The mean nearest-neighbour distance of Mg3ZnO4 (Cmmm) is to be brought to 2.1587 Å (tolerance 0.0040 Å) by varying the share of Mg replaced by Ge. Each run uses PBE in VASP 6.6.1. Runs can be set up at 0, 33.3, 66.7 and 100 %. Intermediate settings are not possible.

Run 1, at 0 %, gives 2.1215 Å.

The starting setting was the end of the available range, and its value was too low. The search can move in one direction only. Next: 66.7 %, giving 2.1693 Å.

The target lies between the results at 0 % and 66.7 %. Next run at 33.3 %, between them: 2.1584 Å.

The target was 2.1587 Å, and this result is within tolerance. Done.

Interpolation between runs puts exactly 2.1587 Å at about 34.2 %.